The question is which pressure brings the lattice parameter a of ZnCoPb2S4 (P4/mmm) to 4.408 Å, within 0.003 Å. Calculations with PBEsol in the unnamed code answer it. The set of possible settings is limited to 0, 1, 2 and 3 GPa.

First setting: 0 GPa. Result: 4.433 Å. The value so far is too high. It is known that pressure usually shortens the lattice parameters. This points to 1 GPa. The run there gave 4.409 Å. This matches the target within the tolerance. The search ends here.